The question was which of these 12 crystals of two elements has an effective hole mass of 0.538 mₑ, give or take 0.050 mₑ. I ran the candidates one by one with r2SCAN in VASP 6.6.1. All crystal structures come from an earlier relaxation with PBE+D3(BJ). Below is what earlier calculations give for the band gap of each candidate.

| candidate | band gap (eV) |
|---|---|
| PbO (Pbcm) | 2.40 |
| MgO (rock salt) | 5.63 |
| AlCl3 (C2/m) | 5.82 |
| SnSe2 (CdI2 type) | 0.60 |
| SrO (P4/nmm) | 3.86 |
| HgO (Pnma) | 1.37 |
| MoSe2 (P6_3/mmc) | 0.84 |
| MoSe2 (R3m) | 0.85 |
| GaSe (P6_3/mmc) | 1.29 |
| InTe (P-6m2) | 0.62 |
| MoS2 (P6_3/mmc) | 0.88 |
| MoS2 (R3m) | 0.87 |

For crystals of two elements, earlier results show a clear trend. A larger band gap usually means a larger effective hole mass. So I picked candidates with that in mind. The first run was for MoSe2 (R3m). It gave an effective hole mass of 0.829 mₑ. The result was above the target. So I went to a smaller band gap and chose SnSe2 (0.60 eV). That gave 0.522 mₑ. This one fits, so I stopped here.